Search over 10 crystals that contain tin for a Young's modulus of 104.06 GPa, within 4.00 GPa. One PET-OMAD-S calculation per candidate, run in UPET.

The candidates and their volumes per atom, as found in earlier calculations, are as follows.

```
candidate	volume per atom (Å³)
Ge11Sn (P3m1)	23.7
Cu3Ag3Sn2 (Pmm2)	16.1
Ge2Sn (I4_1/amd)	26.6
In2CdSnAs3P (Cc)	27.4
SiGe9Sn2 (Cm)	24.3
Si5Sn (P2/m)	22.0
Sn2CS (P6_3/mmc)	17.7
Si8Ge3Sn (C2)	21.6
Si2GeSnC2 (P3m1)	15.3
SiSn3C4 (P-43m)	14.3
```

In earlier results for crystals that contain tin, volume per atom and Young's modulus mostly move in opposite directions: a larger volume per atom goes with a lower Young's modulus. The next candidate is chosen on that basis. The search starts at SiSn3C4, which gives a Young's modulus of 220.23 GPa. To bring the value down, Ge2Sn is chosen for its larger volume per atom (26.6 Å³). Result: 69.17 GPa. Drawing a straight line through the last two results gives about 23.8 Å³ for the volume per atom. Of those left, Ge11Sn (23.7 Å³) is nearest: 86.45 GPa. Linear estimate: target near volume per atom 20.7 Å³. Si8Ge3Sn, at 21.6 Å³, is closest among those left and gives 110.00 GPa. A linear estimate puts the target at a volume per atom of about 22.1 Å³. Si5Sn comes nearest with 22.0 Å³ and yields 104.71 GPa. This crystal is the one that was looked for, and the search ends.